Here the question was which of 16 crystals that contain nitrogen reaches an elastic constant C11 of 189.9 GPa, to within 20.0 GPa. The candidates were done one after another with PET-OMAD-S in UPET. From earlier calculations, the volume per atom of each candidate is already known:

| candidate | volume per atom (Å³) |
|---|---|
| NbVN2 (P-6m2) | 9.58 |
| Al3In3PN5 (P3m1) | 14.03 |
| LiCdN (half-Heusler) | 12.45 |
| TiAlN2 (I-42d) | 11.24 |
| TaV5N6 (P-62m) | 8.70 |
| TaNb5N6 (P-62m) | 10.45 |
| LaHfN2 (R-3m) | 14.10 |
| YSc3InN5 (I4mm) | 12.12 |
| MgGa2GeN4 (I-4) | 11.55 |
| Ta5NbN6 (P-6) | 11.26 |
| Ti2MoN3 (I4/mmm) | 9.51 |
| YAlIn2N4 (I4/mmm) | 12.12 |
| In8As4P3N (R3m) | 25.35 |
| Ta4C3N (Pm-3m) | 10.82 |
| AlSbPN (R3m) | 16.43 |
| Hf2SN (P4/mmm) | 14.06 |

A helpful pattern from earlier work on crystals that contain nitrogen is that those with a larger volume per atom mostly have a lower elastic constant C11. We can use that to decide which candidate to try.

For the first run I took YAlIn2N4, and the result is 280.7 GPa.

This is more than the target, which points toward a larger volume per atom. LaHfN2, with 14.10 Å³, gives 282.7 GPa.

This time the rule of thumb failed: LaHfN2 ended up further from the target. Clearly there is more to it than the volume per atom, but the search continues. Since the value is too high, the next candidate should have a larger volume per atom. We take AlSbPN (16.43 Å³) and find 182.0 GPa.

That is close enough to 189.9 GPa, so the search stops with this crystal.